The aim here is a net spin moment per atom of 1.153 μB for CoPt (P4/mmm), to within 0.003 μB, by adjusting the thickness of a film with (110) faces. Each trial is a calculation with PBEsol in VASP. It helps to keep in mind that the calculations cover just 3.8, 5.6, 7.5 and 9.4 Å, and nothing beyond these settings.

The search opens at 9.4 Å, with a result of 1.145 μB. The first run already used a setting at one end of the available range, and its result came out too low. That leaves only settings on one side to try, so the next run uses 7.5 Å. It gives 1.153 μB. With this, the target of 1.153 μB is met within the tolerance, and no further runs are needed.